# Finding the biaxial strain in the (001) plane at which Ge (diamond) reaches a target Debye temperature

To locate the biaxial strain in the (001) plane at which Ge (diamond) attains a Debye temperature of 352.75 K within 0.30 K, we performed PBEsol calculations in Quantum ESPRESSO 7.5 at several settings. Within the present set of calculations, the setting can take only the values -2, -1, 0, +1 and +2 %, and values in between are not accessible.

Starting at 0 %, we obtain 349.03 K.

The first value is below the target, and to learn which direction to take, we perform a second run at -2 %, where the result is 352.62 K. This lies within the tolerance around the target of 352.75 K, so the search ends here after two runs.